The question is which of 11 elemental crystals has a product of resistivity and mean free path of 6.11 ×10⁻¹⁶ Ω m², within 0.20 ×10⁻¹⁶ Ω m². The product of resistivity and mean free path is calculated for one candidate at a time with SCAN in VASP 6.6.1.

Here is the Fermi velocity for each candidate, taken from earlier calculations:

```
candidate  structure  mean Fermi velocity (×10⁵ m/s)
Au               fcc                           13.91
Ag               fcc                           14.75
Ta               bcc                            6.39
W                bcc                            8.90
Mo               bcc                            8.53
Nb               bcc                            5.71
Pt               fcc                            4.76
Pd               fcc                            3.01
Ru               hcp                            7.22
V                bcc                            4.11
Ca               fcc                            4.36
```

For elemental crystals, earlier results show that those with a higher Fermi velocity mostly have a larger product of resistivity and mean free path. That helps decide which candidate to try next.

The first candidate is Ta, with a product of resistivity and mean free path of 4.05 ×10⁻¹⁶ Ω m².

That is too low, so the next candidate should have a higher Fermi velocity: Mo, with 8.53 ×10⁵ m/s. It gives 6.19 ×10⁻¹⁶ Ω m².

This crystal matches the target within tolerance, which ends the search.